### Finding the biaxial strain in the (001) plane that gives TiSiO4 (Cmmm) a chosen in-plane stress

The question was at which biaxial strain in the (001) plane the in-plane stress of TiSiO4 (Cmmm) reached 3.7 GPa, within 0.8 GPa. We answered it with PBE calculations in GPAW. We could run the calculations at -2, -1, +1 and +2 % and at no other settings.

The search began at +2 %, which gave 7.2 GPa. We had a value that was too high. The physics was clear: more stretching needs more tensile stress. So -1 % came next. Its result was -4.3 GPa. Fitting a straight line to the last two points gave about +1.1 %. At +1 %, the nearest available setting, the value was 3.8 GPa. The result was close enough to the target of 3.7 GPa. The search ended after three runs.